We seek, among 8 crystals of space group Pmm2, a crystal with a band gap of 1.48 eV to within 0.06 eV. Each candidate is calculated in turn with MS2, using GPAW. Earlier calculations provide the volume per atom for every candidate, as collected below.

```json
[
  {"candidate": "CaMgAsI", "volume per atom (Å³)": 36.6},
  {"candidate": "AlGaAsP", "volume per atom (Å³)": 21.7},
  {"candidate": "RuWCN", "volume per atom (Å³)": 10.0},
  {"candidate": "ZrTaGe2", "volume per atom (Å³)": 17.7},
  {"candidate": "CaMgAsCl", "volume per atom (Å³)": 24.4},
  {"candidate": "GaInAsP", "volume per atom (Å³)": 24.2},
  {"candidate": "CaMgAsBr", "volume per atom (Å³)": 32.7},
  {"candidate": "TaWCN", "volume per atom (Å³)": 10.5}
]
```

Among crystals of space group Pmm2, a larger volume per atom has mostly gone together with a larger band gap in earlier results. The search makes use of this tendency.

For the first candidate, TaWCN, the band gap is found to be 0.00 eV. Being too low, this points towards a larger volume per atom. The candidate CaMgAsBr, with a volume per atom of 32.7 Å³, gives 1.46 eV. This is the crystal that was sought, and the search ends here.